Calculations with UPET, using PET-OMat-S, are employed to determine the biaxial strain in the (110) plane at which the volume per atom of ZrTiPb2O6 (I4/m) equals 13.298 Å³ to within 0.030 Å³. Calculations are, however, available only at -1, 0, +1 and +2 %, so the answer must be drawn from these settings alone.

The calculation at 0 % returns 13.455 Å³. Because stretching a crystal usually gives it more volume, a value that is too high indicates which side of the range to explore. The next run, at −1 %, yields 13.296 Å³. With the target met to within the tolerance, nothing further is required.